We search 11 crystals of 5 elements for a crystal whose band gap is 4.278 eV to within 0.100 eV. Each candidate is calculated separately with HSE06@PBE, using GPAW 26.7.0. The structures were not relaxed with the method used for these calculations. They come from an earlier relaxation with r2SCAN. The table gives the known mean atomic mass of every candidate.

| candidate | structure | mean atomic mass (u) |
|---|---|---|
| CsRbSnI5F | Imm2 | 110 |
| Zn2Cd2TeSe2S | P2 | 84 |
| CaH2CClO3 | C2/m | 17 |
| Cs2CdSnBr2Cl4 | I4/mmm | 80 |
| MgZn3Si2Ge2N8 | P1 | 33 |
| MgSiGeSnN4 | Cm | 37 |
| Al3GaIn2Sb5As | Cm | 89 |
| KSrZrNbO6 | P4_2/mmc | 41 |
| Cs2AgAuBr2Cl4 | Fmmm | 87 |
| KNaLa2Sn4O12 | I4/mmm | 50 |
| Mg2GaAgSe2S2 | Pmn2_1 | 56 |

We can use a trend from earlier results for crystals of 5 elements: those with a higher mean atomic mass mostly show a smaller band gap. We start with CsRbSnI5F, which gives 1.438 eV. The value is too low. Mg2GaAgSe2S2, whose mean atomic mass is lower at 56 u, comes next and gives 2.900 eV. Because the last result is too low, the next choice is MgZn3Si2Ge2N8, a crystal with a lower mean atomic mass (33 u). It gives 4.318 eV. With this result inside the tolerance, the search stops here, after three runs.